Tuning the uniaxial stress of Tl2CdSnTe4 (I-42m) by strain along [110] under uniaxial stress

The task is to locate the strain along [110] under uniaxial stress for which the uniaxial stress of Tl2CdSnTe4 (I-42m) equals -0.16 GPa, with a tolerance of 0.03 GPa. All runs use MACE-MPA-0 in MACE. Because the runs were restricted to -1.5, -0.75, +0.75 and +1.5 %, intermediate settings are not considered here.

The first run, at +1.5 %, gives 0.32 GPa.

It is known that more stretching needs more tensile stress. With the current value too high, the search therefore continues at +0.75 %, where the result is 0.17 GPa.

From a straight line through the latest two points, the target is expected at about -0.90 %. The next run therefore uses -0.75 %, the closest available setting, and yields -0.17 GPa.

With -0.17 GPa at -0.75 %, the target of -0.16 GPa is met, and three runs were needed.